### Searching crystals that contain silicon for a chosen effective hole mass

The search covers 9 crystals that contain silicon, looking for one with an effective hole mass of 1.36 mₑ, within 0.05 mₑ. Each candidate is calculated separately with LDA in SIESTA.

Earlier calculations give the band gap of each candidate, as listed below.

| candidate | structure | band gap (eV) |
|---|---|---|
| SnSiO4 | Cmmm | 1.961 |
| Si3CO8 | C2/m | 3.101 |
| Zn2SiSnP4 | I-4 | 1.026 |
| ZrSi3C4 | P3m1 | 0.475 |
| SiSn3S8 | R-3m | 0.554 |
| SiC3 | Fmm2 | 0.766 |
| Si5Sn3 | P-43m | 0.524 |
| SiGe3O8 | Immm | 2.077 |
| HfSiC2 | P6_3mc | 0.957 |

Among crystals that contain silicon, a larger band gap has mostly gone with a larger effective hole mass in earlier results, and the search uses this to pick candidates.

We begin with SiC3. Its effective hole mass comes out as 0.50 mₑ.

That is too low, so the next candidate should have a larger band gap: SiGe3O8, at 2.077 eV. It gives 1.24 mₑ.

The result is too low. Aiming higher, we pick a candidate with a larger band gap, namely Si3CO8 with 3.101 eV, and obtain 1.40 mₑ.

This crystal meets the target, and the search stops here.